Finding the pressure that gives ZnCdO2 (P3m1) a chosen volume per atom

At which pressure does the volume per atom of ZnCdO2 (P3m1) equal 12.9 Å³, within 0.1 Å³? Calculations with PBEsol in VASP settle it. Settings are fixed in advance. They are 0, 5, 10 and 20 GPa, and runs are possible at these only.

The search starts at 0 GPa. The result is 13.9 Å³. So far the result is too high. Since pressure lowers the volume per atom, the search moves to 5 GPa. That run gives 13.4 Å³. The last two runs suggest, on a straight line, a setting of about 10.0 GPa. The nearest available one is 10 GPa. At 10 GPa, the value is 12.9 Å³. The result meets the target of 12.9 Å³ within the tolerance. The search stops after three runs.